**Which thickness of a film with (001) faces gives CaSe (rock salt) the wanted band gap**

This entry searches for the thickness of a film with (001) faces at which CaSe (rock salt) has a band gap of 2.418 eV, within 0.005 eV. All runs use RPBE in SIESTA. Structures were relaxed with PBE before these calculations. Runs are available only at 8.9, 11.9, 14.9 and 17.9 Å.

The search starts at 14.9 Å. The result is 2.437 eV. The value is above the target. With one run the direction is not known, so the second run is at 11.9 Å. Result: 2.478 eV.

The last step went the wrong way. The next run is at 17.9 Å, on the other side. It gives 2.415 eV. This meets the target of 2.418 eV. No further runs.